### Matching a set band gap within a group of crystals that contain indium

Goal: a band gap of 0.89 eV ± 0.06 eV among 9 crystals that contain indium. Candidates are calculated one by one (LDA, SIESTA). The crystal structures were relaxed beforehand with PBE. The table gives the known mean atomic mass for every candidate.

```json
[
  {"candidate": "Sc2GaInN4", "structure": "I-4m2", "mean atomic mass (u)": 41.3},
  {"candidate": "In2CuAg5", "structure": "Pmm2", "mean atomic mass (u)": 104.1},
  {"candidate": "In8Te6SeS", "structure": "Cmm2", "mean atomic mass (u)": 112.2},
  {"candidate": "ZnInCuSb2", "structure": "Pmmm", "mean atomic mass (u)": 97.5},
  {"candidate": "Ga3InO6", "structure": "Cm", "mean atomic mass (u)": 42.0},
  {"candidate": "InNi", "structure": "CsCl type", "mean atomic mass (u)": 86.8},
  {"candidate": "In2CdO4", "structure": "spinel", "mean atomic mass (u)": 58.0},
  {"candidate": "Al2GaIn3Cu6O12", "structure": "P-31m", "mean atomic mass (u)": 43.4},
  {"candidate": "Y2Sc2InN5", "structure": "R3m", "mean atomic mass (u)": 45.3}
]
```

In earlier results for crystals that contain indium, mean atomic masses and band gaps mostly move in opposite directions, a higher mean atomic mass going with a smaller band gap. This guides the choice. The first run, for Al2GaIn3Cu6O12, gives 0.60 eV. Below the target, so a lower mean atomic mass is needed: Sc2GaInN4, at 41.3 u, gives 1.53 eV. Too high. Next is Ga3InO6, whose mean atomic mass is higher (42.0 u). Result: 1.48 eV. The search closes without a find. Between 42.0 u and 43.4 u, where the results and the guiding rule put the mean atomic mass of the wanted crystal, there is no untried candidate. Of all results, the one for Al2GaIn3Cu6O12 came closest, at 0.60 eV.